# Locating a desired formation energy among crystals that contain rhodium

We sought, among 9 crystals that contain rhodium, one with a formation energy of -1.1411 eV/atom, within 0.0300 eV/atom. The formation energy was calculated for one candidate at a time, using PBE in ABINIT 10.8.3. As a starting point, the following table gives the volume per atom of each candidate from earlier calculations.

| candidate | structure | volume per atom (Å³) |
|---|---|---|
| Al3RhIr2 | P4/mmm | 13.63 |
| TaRh2Ir | P4/mmm | 14.85 |
| TiZnRh2 | Heusler | 14.19 |
| NaLi2Rh3O6 | C2/m | 10.27 |
| Al3Ni2Rh | P4/mmm | 12.62 |
| Na2LiRh3O6 | C2/m | 10.77 |
| TaCo2Rh | P4/mmm | 12.99 |
| BaRh2B2 | I4/mmm | 17.65 |
| Al4Pt3Rh | R3 | 14.66 |

Among crystals that contain rhodium, a larger volume per atom has mostly gone with a higher formation energy in earlier results. The search was guided by this relation.

With Al4Pt3Rh as the first candidate, the formation energy is -1.0042 eV/atom.

Being too high, the value calls for a smaller volume per atom. For TaCo2Rh, with 12.99 Å³, the result is -0.3399 eV/atom.

The result for TaCo2Rh moved away from the target, contrary to the rule of thumb, so the volume per atom is evidently not the only factor. The search continues. Next, NaLi2Rh3O6 was chosen for its smaller volume per atom of 10.27 Å³, since the previous value was too high. It yields -1.1542 eV/atom.

NaLi2Rh3O6 meets the target with -1.1542 eV/atom, after three runs.